Sought: one of 15 crystals of space group P3m1 with a volume per atom of 11.9 Å³, within 0.6 Å³. Candidates are calculated one at a time with HSE06 in the unnamed plane-wave code. The mean atomic mass of each candidate is already known:

```json
[
  {"candidate": "AlIn3As4", "mean atomic mass (u)": 83.89},
  {"candidate": "Nb3VCN3", "mean atomic mass (u)": 47.96},
  {"candidate": "ZrTaNb2N4", "mean atomic mass (u)": 64.25},
  {"candidate": "SiSn", "mean atomic mass (u)": 73.40},
  {"candidate": "PdTeSe", "mean atomic mass (u)": 104.33},
  {"candidate": "AlB2SbAs2", "mean atomic mass (u)": 53.37},
  {"candidate": "AlAuS2", "mean atomic mass (u)": 72.02},
  {"candidate": "ScAgS2", "mean atomic mass (u)": 54.24},
  {"candidate": "CoNi2W2Si4", "mean atomic mass (u)": 72.93},
  {"candidate": "TiTaNb2C4", "mean atomic mass (u)": 57.83},
  {"candidate": "GaB2SbAs2", "mean atomic mass (u)": 60.49},
  {"candidate": "Rb2KTa3O9", "mean atomic mass (u)": 59.79},
  {"candidate": "Ge3Pb2C", "mean atomic mass (u)": 107.38},
  {"candidate": "TiCrSiC3", "mean atomic mass (u)": 27.33},
  {"candidate": "ZrHf2SiC4", "mean atomic mass (u)": 65.54}
]
```

Among crystals of space group P3m1, those with a higher mean atomic mass have mostly had a larger volume per atom in earlier results, and the search uses this. Starting with PdTeSe gives a volume per atom of 21.9 Å³. Too high. Next is a crystal with a lower mean atomic mass: ZrHf2SiC4, at 65.54 u. It gives 14.6 Å³. Following a linear estimate, the target should lie at a mean atomic mass of about 51.19 u. No remaining crystal is closer to this than AlB2SbAs2, at 53.37 u. Its result is 18.1 Å³. Contrary to the rule of thumb, the result for AlB2SbAs2 moved away from the target, which shows that mean atomic mass is not all that counts. With the result above the target, we turned to TiCrSiC3, whose mean atomic mass of 27.33 u is lower. It yielded 11.5 Å³. The result is within the tolerance. This crystal is the one sought, found after four runs.